At which number of layers does the band gap of CdI2 (P3m1) reach 3.978 eV, within 0.007 eV? PBE0@PBE calculations in GPAW answer this. All calculations use structures previously relaxed with r2SCAN+D3(BJ). Calculations are available only at 1, 2, 3 and 4 layers.

Starting at 1 layer, the value is 4.104 eV. The opening run, at an extreme setting, gave too high a value. That leaves settings on a single side. Next is 3 layers, with a result of 3.956 eV. Since the target falls between the values at 1 layer and 3 layers, the run at 2 layers, between them, comes next and gives 3.979 eV. The value falls within the tolerance, and no further runs are needed.